### Screening crystals of space group P-4m2 for a crystal with a given minimum direct gap

Which of 8 crystals of space group P-4m2 has a minimum direct gap of 1.719 eV, within 0.040 eV? We calculate the minimum direct gap one candidate at a time with r2SCAN+rVV10 in VASP. Before these calculations, the structures were relaxed with r2SCAN. The mean atomic masses of all candidates are available beforehand and listed here:

| candidate | mean atomic mass (u) |
|---|---|
| Ti2NiPtGe2 | 82.5 |
| Al2CO | 20.5 |
| Zr2NiPtGe2 | 96.9 |
| ZnCdSe2 | 83.9 |
| Ga3InP4 | 56.0 |
| Al3InP4 | 40.0 |
| Cd2TeSe | 107.8 |
| Hf2NiPtGe2 | 126.0 |

Among crystals of space group P-4m2, a higher mean atomic mass has mostly gone with a smaller minimum direct gap in earlier results, and this guides which candidate we try. For Hf2NiPtGe2, the first crystal calculated, the minimum direct gap is 0.741 eV. Because the result is too low, Al3InP4 is calculated next. Its mean atomic mass of 40.0 u is lower, and it yields 1.852 eV. A linear estimate based on the last two results gives a mean atomic mass of about 50.3 u. The closest remaining candidate, Ga3InP4 with 56.0 u, gives 1.746 eV. This crystal meets the target, and the search ends after three runs.